Matching a target elastic constant C12 within crystals of space group P-6m2

This entry searches 15 crystals of space group P-6m2 for one whose elastic constant C12 is 167 GPa to within 4 GPa. Candidates are calculated one after another with PET-OMat-S, using UPET.

The table below lists the volume per atom for each candidate, taken from earlier calculations.

```
candidate,volume per atom (Å³)
Li2VZnO4,10.69
Al7Ag,16.60
Zr3W2N5,11.45
Ti4ZnGeC2,13.67
FeCo2Pd,12.34
Cr3Ge2,14.16
LaLuO3,20.01
Ta2Nb2CrN5,10.58
Ti6GaPb,17.59
Cu3Au3Sn2,17.48
Sr2AgAuAs2,25.53
Nd2GaAu2Bi,25.12
SrPbP,29.83
Cr3W2N5,9.27
Nb3AlN4,10.64
```

Earlier results for crystals of space group P-6m2 show that those with a larger volume per atom mostly have a lower elastic constant C12, and this guides the choice of candidates.

The crystal SrPbP comes first, and its elastic constant C12 turns out to be 88 GPa. As the result is too low, the search moves to a smaller volume per atom and takes Al7Ag (16.60 Å³), which comes out at 72 GPa. With Al7Ag the value went the wrong way, despite what the volume per atom suggested, so more than the volume per atom is at work here. Further candidates follow. Since the result lies below the target, the next candidate should have a smaller volume per atom. The crystal Ta2Nb2CrN5, with 10.58 Å³, gives 169 GPa. This meets the target of 167 GPa within the tolerance, so this crystal is the match, after three runs.